The question: at which pressure does the mean nearest-neighbour distance of Mg2Zn3O5 (R-3m) reach 2.1067 Å, within 0.0020 Å? Calculations with PBE in VASP 6.6.1 answer it. Only the settings 0, 3, 6 and 9 GPa are open to us.

First run: at 0 GPa, the result is 2.1435 Å.

At this point the value is too high. A known fact helps here: pressure usually brings the atoms closer together. It points the search toward 6 GPa. The value for 6 GPa is 2.1187 Å.

Fitting a straight line to the last two runs gives about 8.9 GPa. So the next run is at 9 GPa. It gives 2.1077 Å.

This meets the target within the tolerance. The search took three runs.